The aim is to find the biaxial strain in the (0001) plane at which AlGa2N3 (P3m1) has a density of 5.137 g/cm³, to within 0.006 g/cm³. Calculations were carried out with PET-OMat-S+D3(BJ) in UPET. The setting may take the values 0, +0.5, +1 and +1.5 % and no others.

The first run, at 0 %, gives 5.181 g/cm³. The result up to this point is too high. Given that stretching a crystal usually lowers its density, the setting +0.5 % is taken next, and it gives 5.139 g/cm³. The tolerance is satisfied with this run, which concludes the search after two runs.